Among 13 films that contain germanium, one is sought whose ionisation energy equals 5.812 eV within 0.060 eV. Each candidate is calculated in turn with PBEsol in GPAW 26.7.0. Earlier calculations give the mean nearest-neighbour distance of each candidate, as listed in the following table.

| candidate | crystal structure | film | mean nearest-neighbour distance (Å) |
|---|---|---|---|
| GeSe2(110) | I-42d | 10.2 Å | 2.32 |
| ZrGeTe4(110) | Cmc2_1 | 11.5 Å | 2.72 |
| GeSnPCl(11-20) | R3m | 5.9 Å | 2.48 |
| Ge5C3(010) | Cm | 5.0 Å | 1.88 |
| ZnGeAs2(11-20) | R3m | 8.0 Å | 2.39 |
| Ge5Te3S2(010) | Cm | 8.0 Å | 2.58 |
| Ge2SnS3(11-20) | P3m1 | 5.8 Å | 2.40 |
| GeSnTeSe(010) | Cm | 4.2 Å | 2.69 |
| Sr2Ca2SiGe(100) | Pmn2_1 | 7.4 Å | 2.95 |
| Ge2Sb2Te5(010) | Cm | 12.0 Å | 2.80 |
| Ge2SnSe2S(11-20) | P3m1 | 4.0 Å | 2.53 |
| In2Ge2O7(110) | C2/m | 15.7 Å | 1.84 |
| GeSnSeS(11-20) | R3m | 4.0 Å | 2.52 |

In earlier results for films that contain germanium, those with a larger mean nearest-neighbour distance mostly had a lower ionisation energy. The search relies on this trend when choosing candidates.

Starting with GeSe2(110), the search obtains an ionisation energy of 6.067 eV. This is too high, so the next candidate should have a larger mean nearest-neighbour distance: Ge2SnS3(11-20), with 2.40 Å. It gives 4.496 eV. The last two results, joined by a straight line, indicate a mean nearest-neighbour distance of about 2.33 Å. The next candidate is therefore ZnGeAs2(11-20), whose mean nearest-neighbour distance of 2.39 Å is closest, and the calculation gives 4.883 eV. The search ended without a match. Judging from the results so far and the rule that guided the search, the sought crystal should have a mean nearest-neighbour distance between 2.32 Å and 2.39 Å, but none of the untried candidates falls in that range. The closest result, 6.067 eV, belonged to GeSe2(110).